We screen 11 crystals of three elements for a minimum direct gap of 3.21 eV, with a tolerance of 0.09 eV. Each calculation uses LDA in Quantum ESPRESSO 7.5 and treats a single candidate.

The table below lists the known mean atomic mass of each candidate.

```
candidate	structure	mean atomic mass (u)
NbBO4	I4_1/amd	28.0
Sc3In2N5	Immm	43.5
ScInN2	Pmmn	46.9
InAlN2	P-6m2	42.5
Y2InN3	P-3m1	55.8
InAlN2	I-42d	42.5
Zn4CdSe5	I-4m2	76.9
SrTiO3	I4/mcm	36.7
Si3SnO8	P3m1	27.6
K2SiF6	Fm-3m	24.5
Rb2Cr2O7	C2/c	35.2
```

Previous results on crystals of three elements indicate that the minimum direct gap is mostly smaller where the mean atomic mass is higher. The search relies on this trend.

The first candidate is InAlN2 (P-6m2). Its minimum direct gap comes out as 1.56 eV. The result is too low. We therefore pick a crystal with a lower mean atomic mass: NbBO4, at 28.0 u. It gives 2.89 eV. We draw a straight line through the last two results. It places the target near a mean atomic mass of 24.5 u. The nearest remaining candidate, K2SiF6 at 24.5 u, gives 7.85 eV. A linear estimate from the last two results suggests a mean atomic mass near 27.8 u. The closest remaining candidate is Si3SnO8, with 27.6 u. Its result is 3.24 eV. The target, 3.21 eV, is thus met by this crystal. In total the search took four runs.